## Locating a prescribed effective electron mass among crystals that contain magnesium

Among 10 crystals that contain magnesium, a crystal is sought whose effective electron mass lies within 0.010 mₑ of 0.278 mₑ. The effective electron mass is obtained candidate by candidate from PBE+D3(BJ) calculations in SIESTA 5.4.2. The geometries were not relaxed in the present calculations. They had been relaxed earlier with PBEsol.

Earlier calculations provide the minimum direct gap for every candidate, as set out in the following table.

| candidate | structure | minimum direct gap (eV) |
|---|---|---|
| Mg3Zn5O8 | P3m1 | 1.39 |
| MgZnSn2O6 | R3 | 2.14 |
| MgCd4Se5 | I-4m2 | 1.08 |
| MgGa2GeN4 | I-4 | 2.03 |
| Mg2Zn3O5 | Imm2 | 1.63 |
| MgZnSi2O6 | R3 | 4.86 |
| MgCd2HgTe4 | Pm | 0.85 |
| Mg2Hg2OF6 | Pmmn | 2.15 |
| Mg2SiGeO6 | Cc | 3.75 |
| MgZnGe2O6 | R3 | 3.14 |

For crystals that contain magnesium, a larger minimum direct gap has mostly been accompanied by a larger effective electron mass in earlier results. This relation is used to direct the search.

The first candidate is MgGa2GeN4, whose effective electron mass comes out as 0.184 mₑ.

As the value is too low, the search moved to a larger minimum direct gap, taking MgZnGe2O6 (3.14 eV). The outcome was 0.273 mₑ.

This crystal meets the requirement, and the search is accordingly closed.